Locating a prescribed density among crystals that contain iron

Which of 12 crystals that contain iron has a density of 8.357 g/cm³, to within 0.200 g/cm³? To answer this, candidates are calculated one after another with PBE, using CP2K. The known values of mean atomic mass for the candidates are collected in the table below.

| candidate | structure | mean atomic mass (u) |
|---|---|---|
| Ba2NbFeO6 | P4/mmm | 52 |
| FeRh | CsCl type | 79 |
| FeNi | P4/mmm | 57 |
| ScFePd | Imma | 69 |
| FePt | P4/mmm | 125 |
| TiFeO3 | R-3 | 30 |
| BaFePbBiO6 | F-43m | 71 |
| FeSe2 | Pnnm | 71 |
| AlFe3Si | Pm-3m | 45 |
| CaFe2PbO6 | P4/mmm | 45 |
| Fe3Sn | P6_3/mmc | 72 |
| FeO | R-3m | 36 |

For crystals that contain iron, a higher mean atomic mass has mostly been accompanied by a higher density in earlier results. This relation is used to direct the search.

The first candidate is FePt, whose density comes out as 14.758 g/cm³.

The last result is too high, so a crystal with a lower mean atomic mass was taken next: BaFePbBiO6, with a mean atomic mass of 71 u. It gave 7.985 g/cm³.

From a linear estimate through the last two points, a mean atomic mass of about 74 u is expected to meet the target. Fe3Sn, with 72 u, lies closest, and it gave 8.239 g/cm³.

As this agrees with the target of 8.357 g/cm³, the crystal in question is the one sought, found after three runs.